This section determines, by PBE calculations in GPAW 26.7.0, the strain along [010] under uniaxial stress that brings the band gap of Sc3AlO6 (Cm) to 3.67 eV with a tolerance of 0.01 eV. Runs may be carried out at -1.6, -0.8, 0, +0.8 and +1.6 %, and at no other settings.

A first calculation at 0 % returns 3.70 eV. That is too high, but which way to go is not yet known from one run. A trial at -1.6 % gives 3.64 eV. Fitting a straight line to the last two results puts the target at roughly -0.80 %. The closest setting that can be used is -0.8 %, and it gives 3.67 eV. The target is reached to within tolerance, and the search ends.